# Volume per atom of MgSiO3 (C2/c) as a function of biaxial strain in the (001) plane

The aim is the biaxial strain in the (001) plane at which MgSiO3 (C2/c) has a volume per atom of 11.21 Å³, within 0.02 Å³. Runs with PET-OMat-S in UPET are used to find it. Runs are available only at -0.75, 0, +0.75 and +1.5 %.

The first run, at 0 %, gives 11.17 Å³. It is known that stretching a crystal usually gives it more volume. The value so far being too low, +1.5 % was chosen next and gave 11.41 Å³. The results at 0 % and +1.5 % bracket the target. At +0.75 %, between them, the value is 11.29 Å³. Settings 0 % and +0.75 % are next to each other and their results enclose the target of 11.21 Å³. Neither is close enough. The closer of the two is 0 %, at 11.17 Å³. On a straight line between them, the target lies near +0.25 %.